Locating the biaxial strain in the (001) plane at which Ga3In2As5 (Imm2) attains a target volume per atom

Using VASP 6.6.1 at the r2SCAN level, we search for the biaxial strain in the (001) plane at which Ga3In2As5 (Imm2) attains a volume per atom of 25.222 Å³, to within 0.040 Å³. Runs are available exclusively at 0, +1, +2 and +3 %, and no intermediate settings were examined.

The search begins at 0 %, where the value is 24.938 Å³. The result to date is too low. It is established that stretching a crystal usually gives it more volume, so the search continues with +2 %, for which a value of 25.439 Å³ is obtained. A straight line through the last two runs reaches the target at approximately +1.1 %. The nearest available setting, +1 %, gives 25.194 Å³. The target of 25.222 Å³ is reached at +1 %, where the value is 25.194 Å³. In total, three runs were needed.